It is asked which of 13 crystals that contain lead has a maximum zone-centre phonon frequency without LO shift of 250.33 cm⁻¹, within 10.00 cm⁻¹. The maximum zone-centre phonon frequency without LO shift is calculated with PBE in CP2K 2026.2 for one candidate at a time. For each candidate, the volume per atom has already been calculated. The values are given below.

| candidate | volume per atom (Å³) |
|---|---|
| Pb3SeS2 (P-3m1) | 28.02 |
| SnPbSeS (P4/mmm) | 27.96 |
| Ba2HfPbO6 (P4/mmm) | 15.69 |
| GeSn3Pb2 (Imm2) | 36.80 |
| HgPbTeSe (R3m) | 39.80 |
| SnPb6Se7 (R-3) | 29.72 |
| GePb2C (P-4m2) | 25.91 |
| Cs2Pb2I3Br3 (Pmmm) | 48.72 |
| KAgPbN2 (P-4m2) | 23.34 |
| Zr2Pb3S7 (I4/mmm) | 25.56 |
| CdPbSeS (R3m) | 25.32 |
| Li2InPb (P4/mmm) | 21.85 |
| Ge7Pb (P3m1) | 26.28 |

Earlier results for crystals that contain lead show that those with a larger volume per atom mostly have a lower maximum zone-centre phonon frequency without LO shift. This is used to guide the choice of candidates. As the first candidate, GePb2C is taken. Its maximum zone-centre phonon frequency without LO shift comes out as 409.48 cm⁻¹. This result is too high, so a crystal with a larger volume per atom is taken next: SnPb6Se7, with a volume per atom of 29.72 Å³. It gives 127.60 cm⁻¹. A straight line through the last two points meets the target at a volume per atom of about 28.06 Å³. The candidate nearest to this among those left is Pb3SeS2 (28.02 Å³), which gives 219.72 cm⁻¹. To raise the result, a crystal with a smaller volume per atom is required, and Ge7Pb, with 26.28 Å³, is selected. It gives 256.08 cm⁻¹. The target of 250.33 cm⁻¹ is met within the tolerance, and the search among the crystals ends here.